For SnSeS (P3m1), we need the biaxial strain in the (0001) plane at which its volume per atom comes to 23.922 Å³ within 0.040 Å³. We find it with PET-MAD-S 1.6+D3(BJ) runs in UPET. Any run has to use one of -1.5, -0.75, 0, +0.75 and +1.5 %.

The first run, at 0 %, gives 24.387 Å³. It is known that stretching a crystal usually gives it more volume. As the current value is too high, the search moves to -0.75 % and obtains 24.171 Å³.

A straight line through the last two runs reaches the target at about -1.61 %. The nearest available setting is -1.5 %, which gives 23.929 Å³. Since this falls within the tolerance, no further run is needed.